Calculations with PBE in VASP 6.6.1 were used to find the biaxial strain in the (0001) plane at which MgO (wurtzite) attains a maximum zone-centre phonon frequency without LO shift of 516.75 cm⁻¹, within 0.60 cm⁻¹. Calculations can be performed only at the following settings: 0, +0.75, +1.5 and +2.25 %.

At 0 %, the first calculation yielded 522.01 cm⁻¹. Since the first run, at the outermost setting, gave too high a value, only one direction was left open. Accordingly, +0.75 % was examined next, and 516.65 cm⁻¹ was obtained. The value agrees with the target of 516.75 cm⁻¹ within the tolerance, and the search was therefore stopped after two runs. Exactly 516.75 cm⁻¹ would be obtained at about +0.736 %, according to interpolation between the runs.